The aim is to find the pressure at which PdTe2 (Pa-3) reaches a lattice parameter a of 6.5501 Å, to within 0.0040 Å. We use PBEsol calculations, run in VASP 6.6.1. We can only run the calculation at 0, 1, 2, 3 and 4 GPa.

Our first run is at 0 GPa and gives 6.5752 Å.

The value so far is too high. Since pressure usually shortens the lattice parameters, the next setting to try is 1 GPa, which gave 6.5522 Å. This is close enough to the target of 6.5501 Å, and the search ends after two runs.